LiMnAs (P4/nmm): adjusting strain along [110] under uniaxial stress to reach a given density

The task in this entry is to find the strain along [110] under uniaxial stress at which the density of LiMnAs (P4/nmm) comes to 5.245 g/cm³, with a tolerance of 0.005 g/cm³. I use PBEsol in VASP. For this question I am restricted to runs at -1, 0, +1 and +2 %.

A first calculation at −1 % yields 5.319 g/cm³. The value so far is too high. Since stretching a crystal usually lowers its density, I move to 0 %, which gives 5.284 g/cm³. Drawing a straight line through the two latest results, I expect the target at roughly +1.1 %. The nearest setting I can use is +1 %. It gives 5.247 g/cm³. This meets the target of 5.245 g/cm³ within the tolerance, so no further run is needed.

All runs mentioned above appear in the following table in the order of their making.

```
strain (%)  density (g/cm³)
−1                    5.319
0                     5.284
1                     5.247
```